### The effective electron mass across crystals that contain tin: looking for a given value

Which of 10 crystals that contain tin has an effective electron mass of 0.068 mₑ, within 0.010 mₑ? To find out, I calculated the effective electron mass for one candidate at a time. I used MS2 in VASP.

We begin with known values. The following table gives the band gap of each candidate from earlier calculations.

| candidate | structure | band gap (eV) |
|---|---|---|
| SiSn3O8 | P3m1 | 2.213 |
| SnC | zinc blende | 0.707 |
| Sn3As4 | P-43m | 0.717 |
| WSnO5 | Cc | 1.646 |
| SnS2 | I-42d | 2.427 |
| SrCaSn2O6 | P4/mmm | 1.967 |
| CsSnIBrCl | Pmmm | 0.318 |
| BaSn2PbO6 | P4/mmm | 1.677 |
| CaGeSn2O6 | P4/mmm | 2.455 |
| SnO2 | P6_3/mmc | 1.942 |

The choice of candidate follows earlier results. For crystals that contain tin, the band gap and the effective electron mass mostly rise together. The search begins with SiSn3O8. Its effective electron mass is 0.371 mₑ. This is too high. The next choice is WSnO5, which has a smaller band gap of 1.646 eV. Its result is 1.329 mₑ. The result for WSnO5 is further from the target than before. The rule of thumb predicted the opposite. So the band gap does not explain everything. The search continues from here. Since the value is too high, the search moves to a smaller band gap. The next candidate is CsSnIBrCl, with 0.318 eV. It gives 0.065 mₑ. This crystal meets the target. No further candidates need to be checked.